# On the biaxial strain in the (001) plane required for a given volume per atom of Rb2NaBiCl6 (P4/mmm)

The question considered here is which biaxial strain in the (001) plane gives Rb2NaBiCl6 (P4/mmm) a volume per atom of 35.1 Å³, to within 0.1 Å³. It is answered with PBE calculations carried out in VASP 6.6.1. The set of settings at which calculations were possible is limited to -1, 0, +1 and +2 %.

Calculated at +1 %, the value is 34.5 Å³.

The value obtained so far is too low. Since stretching a crystal usually gives it more volume, the next run uses +2 %, which gives 35.0 Å³.

The result is therefore within the tolerance, and the search concludes.